This search looks for the biaxial strain in the (001) plane giving NbWSi2Ge2 (Cm) a strain normal to the plane of -1.281 %, with a tolerance of 0.100 %. Each run is a PBEsol calculation in GPAW. Worth bearing in mind that runs are limited to -2, -1, +1 and +2 %.

Starting at -1 %, the result is 0.681 %. Current result too high. Physically, a crystal that is stretched in a plane usually gets thinner across it. That points towards +2 %, which returns -1.224 %. That is near enough to -1.281 %. Search finished after two runs.